## Dependence of the mean nearest-neighbour distance of HfS2 (CdI2 type) on the biaxial strain in the (0001) plane

A search was made for the biaxial strain in the (0001) plane at which the mean nearest-neighbour distance of HfS2 (CdI2 type) equals 2.5555 Å to within 0.0020 Å, using MACE-MPA-0+D3(BJ) as implemented in MACE 0.3.16. Calculations are available only at -3, -1.5, 0, +1.5 and +3 %, so the search is confined to these settings.

Starting at 0 %, the calculation gives 2.5361 Å.
Because stretching a crystal usually moves its atoms apart, a result that is too low points to the side of the range where +3 % lies, and the run at that setting gave 2.5600 Å.
The target lies between the results at 0 % and +3 %, so the next calculation is made at +1.5 %, between them. It gives 2.5479 Å.
No available setting meets the target of 2.5555 Å within the tolerance. It falls between the results of the adjacent settings +1.5 % and +3 %, of which +3 % comes closest with 2.5600 Å. Linear interpolation between them places the target at roughly +2.4 %.